This section finds the pressure at which Li2S (antifluorite) has a minimum direct gap of 4.611 eV, within 0.030 eV. The runs use PBE+D3(BJ) in GPAW. The geometry of each crystal was relaxed beforehand, using PBEsol. Runs are available only at 0, 1.5, 3 and 6 GPa.

The first run, at 6 GPa, gives 4.980 eV.

Too high a result at the end of the range leaves only one direction open. The first run gave such a result. The next run therefore uses 3 GPa. It yields 4.697 eV.

A linear estimate from the last two runs puts the target near 2.1 GPa. The closest available setting is 1.5 GPa, which gives 4.539 eV.

Neither 1.5 GPa nor 3 GPa reaches 4.611 eV within the tolerance, though the target lies between their results. These two settings are neighbours, so no setting fits. Of the two, 1.5 GPa is closer, with 4.539 eV. A straight line through both results meets the target near 2.2 GPa.

Every run described so far appears in the table below, in the order in which it was done.

| pressure (GPa) | minimum direct gap (eV) |
|---|---|
| 6 | 4.980 |
| 3 | 4.697 |
| 1.5 | 4.539 |